### Biaxial strain in the (001) plane that gives GaCuSeS (Cc) the wanted density

The workflow varies the biaxial strain in the (001) plane for GaCuSeS (Cc). It stops when the calculated density is within 0.005 g/cm³ of 4.832 g/cm³. All runs use PBE in VASP 6.6.1. Runs are possible only at the following settings: -0.75, 0, +0.75 and +1.5 %.

The search starts at -0.75 %. The result is 4.893 g/cm³. The current value is too high. It is known that stretching a crystal usually lowers its density. The search therefore moves to +0.75 %, which gives 4.831 g/cm³. This meets the tolerance. The workflow ends the search.